A target density of 6.221 g/cm³, with a tolerance of 0.005 g/cm³, is set for Ge3SnO8 (P2). The required strain along [001] under uniaxial stress is located by calculations with optB88-vdW in CP2K 2026.2. Runs are possible only at the following settings: -2, -1, 0, +1 and +2 %.

A value of 6.248 g/cm³ results from the initial run at 0 %. The value obtained so far is too high. Since stretching a crystal usually lowers its density, +1 % was run next, and 6.223 g/cm³ was obtained. The result is close enough to 6.221 g/cm³, so the search is ended. In total, two runs were made.